The target for CoNi2Cu6Pt3 (Pmm2) is a mean nearest-neighbour distance of 2.5285 Å, within 0.0040 Å. The setting to find is the biaxial strain in the (100) plane, and PET-OMat-S calculations in UPET 0.3.1 are used for it. Calculations can be done at -2.4, -1.2, 0, +1.2 and +2.4 % and at no other setting.

At 0 %, the result is 2.5726 Å. So far the result is too high. We know that stretching a crystal usually moves its atoms apart. That points to −1.2 %, which gives 2.5500 Å.

A straight line through the last two runs reaches the target at about −2.3 %. The nearest available setting is −2.4 %, which gives 2.5263 Å. That meets the target. At −2.4 %, the value is 2.5263 Å, and the search took three runs.

The table below lists every run so far, earliest first.

| strain (%) | mean nearest-neighbour distance (Å) |
|---|---|
| 0 | 2.5726 |
| −1.2 | 2.5500 |
| −2.4 | 2.5263 |